The question is at which share of Zn replaced by Cd the volume per atom of ZnO (wurtzite) comes to 16.1 Å³, within 0.2 Å³. It is settled by SevenNet-0+D3(BJ) calculations run in SevenNet. Possible settings: 0, 33.3, 66.7, 83.3 and 100 % only.

Run one is at 100 % and gives 16.6 Å³. 66.7 % comes next, because the first run, made at an extreme setting, gave too high a value and left settings on one side only. Result: 15.0 Å³. A straight line through the last two runs reaches the target at about 90 %. The nearest available setting is 83.3 %, which gives 15.8 Å³. Search ends without a match. 16.1 Å³ lies between the results of the neighbours 83.3 % and 100 %, yet both miss the tolerance. 83.3 % comes closest at 15.8 Å³, and linear interpolation puts the target near 90 %.

Runs described so far, listed in the order made:

| share replaced (%) | volume per atom (Å³) |
|---|---|
| 100 | 16.6 |
| 66.7 | 15.0 |
| 83.3 | 15.8 |